**Finding the crystal among films with (11-20) faces that contain arsenic with the wanted electron affinity**

Among 10 films with (11-20) faces that contain arsenic, we are looking for an electron affinity of 3.77 eV, within 0.04 eV, calculating one candidate after another with LDA in SIESTA. The crystal structures were relaxed beforehand with r2SCAN. Earlier calculations already give the band gap of each candidate, listed below.

```
candidate,crystal structure,film,band gap (eV)
AlGaSbAs(11-20),P3m1,4.2 Å,1.617
Al3Ga2As5(11-20),R3m,6.0 Å,0.356
In2SbAs(11-20),P3m1,4.4 Å,1.586
CuSiAsS(11-20),R3m,3.8 Å,1.334
Al5SbAs3P(11-20),R3m,8.1 Å,0.963
Ga2In3As3P2(11-20),R3m,8.2 Å,1.181
In2AsP(11-20),R3m,4.2 Å,1.720
Ga2In3As5(11-20),R3m,6.3 Å,0.455
GaAlAs2(11-20),R3m,8.0 Å,1.109
AlGa2SbAs2(11-20),P3m1,10.3 Å,0.671
```

We lean on earlier results for films with (11-20) faces that contain arsenic, in which a larger band gap mostly goes together with a smaller electron affinity. The first candidate is AlGa2SbAs2(11-20), and it gives 4.29 eV. Too high. Going to a larger band gap, we tried CuSiAsS(11-20) (1.334 eV) and got 4.21 eV. That is too high, so we moved to a crystal with a larger band gap: In2AsP(11-20), at 1.720 eV. It gives 3.70 eV. Going by a linear estimate from the last two results, the target lies at a band gap of about 1.667 eV. The best match left is AlGaSbAs(11-20) at 1.617 eV, giving 3.77 eV. That matches the target of 3.77 eV, so this crystal is our answer and the search is done.